Task: find, among 15 crystals of four elements, a crystal whose Young's modulus is 209 GPa (tolerance 20 GPa). Method: PBEsol, program: unnamed code, one candidate per run.

From earlier calculations, the volume per atom of every candidate is known. The values are:

```
candidate    structure  volume per atom (Å³)
Th2AsPTe2        P-4m2                  25.9
ZnCd2C3N6         C2/m                  12.1
GaInCu2O4         C2/m                  12.3
Li2Al2SeS3          C2                  20.3
CdSnSeS            R3m                  23.0
Li2WSnO6          P4/m                  11.2
HfNbCN          P4/mmm                  11.2
ZrNb3CN3          Amm2                  11.0
NaLaHf2O6       P4/mmm                  13.5
Al2Ga4As3P3         C2                  21.4
Ta2Zn3CdN6          C2                  11.9
Cu3AsSeS3          R3m                  18.6
Ti2MoCN2          I4mm                   9.7
Na3TaSe3S          R3m                  43.7
Zr2HfC2N          P3m1                  12.3
```

For crystals of four elements, earlier results indicate that the Young's modulus is mostly lower where the volume per atom is larger. The choice of candidates follows this trend.

The first candidate is Al2Ga4As3P3. Its Young's modulus comes out at 115 GPa. To raise the result, Cu3AsSeS3 is taken next, with a smaller volume per atom of 18.6 Å³. It gives 68 GPa. The result for Cu3AsSeS3 moved away from the target, against the rule of thumb. The volume per atom is therefore not all that counts. The search continues. Since the value is below the target, we move to a smaller volume per atom and take ZrNb3CN3, whose volume per atom is 11.0 Å³. The result is 435 GPa. A line through the last two points meets the target at a volume per atom of about 15.7 Å³. NaLaHf2O6, with 13.5 Å³, lies closest and yields 220 GPa. The tolerance is met, and the search ends with this crystal.